Picking one of the crystals of three elements by its minimum direct gap

Among 9 crystals of three elements, one with a minimum direct gap of 4.149 eV is wanted. Results within 0.100 eV count as a match. The minimum direct gap comes from PBE calculations in CP2K, done for one candidate after another. The following table gives the mean atomic mass of each candidate, which is already known.

| candidate | structure | mean atomic mass (u) |
|---|---|---|
| Al4As3P | Pmm2 | 45.5 |
| TiSiO4 | I-4 | 23.3 |
| HfSi5N8 | R-3m | 30.8 |
| Y2AlN3 | P6_3mc | 41.1 |
| HgPbS2 | I4/mcm | 118.0 |
| GeSnO4 | I-4m2 | 42.6 |
| YInTe3 | Cc | 117.3 |
| ZnSiCl6 | R-3 | 38.3 |
| BaTiF6 | R-3 | 37.4 |

We use a trend to guide the search. For crystals of three elements, earlier results link a higher mean atomic mass to a smaller minimum direct gap in most cases.

1. First, ZnSiCl6 is calculated. The result is 2.111 eV.
2. This result is too low. So the next candidate should have a lower mean atomic mass. I chose TiSiO4, with a mean atomic mass of 23.3 u. It gives 4.131 eV.

The target of 4.149 eV is met within the tolerance. The search over crystals took two runs.